Exercise: at which pressure does the volume per atom of TiAl (WC type) reach 16.23 Å³, within 0.10 Å³? We answer this with calculations using RPBE in ABINIT. Only the following settings can be computed: 0, 4, 8 and 12 GPa.

At 4 GPa, the first calculation gives 16.48 Å³.

The value so far is too high. We know that pressure lowers the volume per atom. So the next setting is 8 GPa, on the side this points to. It gives 15.94 Å³.

The answer is that no available setting works. The target 16.23 Å³ lies between the results of the neighbours 4 GPa and 8 GPa, and both are outside the tolerance. The closest is 4 GPa, giving 16.48 Å³. A straight line through the two results reaches the target near 5.9 GPa.